Adjusting pressure to reach a target change in volume per atom in CsF (rock salt)

This search looks for the pressure that brings the change in volume per atom of CsF (rock salt) to -7.74 % within 0.40 %. All runs use AM05 in Quantum ESPRESSO. For now, the runs are limited to the settings 1, 2, 3 and 4 GPa.

The search begins at 1 GPa, which gives -4.17 %. Starting from an end setting gave a result that is too high. The search therefore proceeds in the one direction left open, to 2 GPa, where the result is -7.48 %. This lies within the tolerance, so the search ends here.